Let's find which of 15 crystals that contain lanthanum reaches a band gap of 1.718 eV, within 0.200 eV. The band gap of each candidate comes from PBE in VASP, one at a time. The table below lists the mean nearest-neighbour distance for every candidate, taken from earlier calculations.

```
candidate   structure  mean nearest-neighbour distance (Å)
SrLaCu10       P6/mmm                                 2.62
La2O3          P6/mmm                                 2.46
LaTaO4          P-4m2                                 2.17
La2WO6          I-42m                                 2.08
LaMnPb2        I4/mmm                                 3.11
LaScO3         P2_1/m                                 2.10
KLaCrO4          I4mm                                 2.10
LaAl2BO6          R32                                 1.72
La2MgCdAg4     P4/mmm                                 3.13
La3ScO6          Amm2                                 2.26
La2CdCu2         Cmmm                                 2.86
LiLaTiO4       P4/nmm                                 2.04
LaYGa2O6       P4/mmm                                 2.09
LaPd2Sb2       P4/nmm                                 2.82
LaAuSi         I4_1md                                 2.76
```

Among crystals that contain lanthanum, a larger mean nearest-neighbour distance has mostly gone with a smaller band gap in earlier results, so we can use the mean nearest-neighbour distance as a guide.

Let's begin with SrLaCu10. Its band gap is 0.000 eV. The value is below the target, so we move to LaScO3, with its smaller mean nearest-neighbour distance of 2.10 Å. It gives 3.878 eV. Fitting a straight line through the last two results gives a mean nearest-neighbour distance near 2.39 Å. We pick La2O3, at 2.46 Å, the nearest one left, and get 1.625 eV. That meets the target of 1.718 eV within the tolerance, so this crystal is the answer. The search took three runs.